Finding a crystal with a chosen minimum optical phonon frequency among crystals that contain boron

There are 11 crystals that contain boron to choose from. We look for one with a minimum optical phonon frequency of 373 cm⁻¹, within 10 cm⁻¹. The minimum optical phonon frequency is calculated with PBEsol in Quantum ESPRESSO, one candidate at a time. The table below lists the bulk modulus of each candidate from earlier calculations.

```
candidate,structure,bulk modulus (GPa)
GaB2P3,Imm2,133.3
YB6,Pm-3m,177.1
BPC2,P222_1,262.4
Sc3PbB,Pm-3m,85.0
GaB2P3,I-4m2,132.5
B4AsN3,P-43m,268.5
GaBP2,P-4m2,117.1
B6Sb,R-3m,166.4
Be2B,antifluorite,148.8
In3BSb4,P-43m,52.0
GaBSbP,P3m1,91.9
```

The choice is guided by earlier results for crystals that contain boron. In those, the bulk modulus and the minimum optical phonon frequency mostly increase together. A higher bulk modulus therefore points to a higher minimum optical phonon frequency. We begin with GaB2P3 (Imm2), which gives 136 cm⁻¹. Too low. We move to a higher bulk modulus and choose B4AsN3 (268.5 GPa). The result is 366 cm⁻¹. The value agrees with 373 cm⁻¹ within the tolerance. So this crystal is the one we wanted.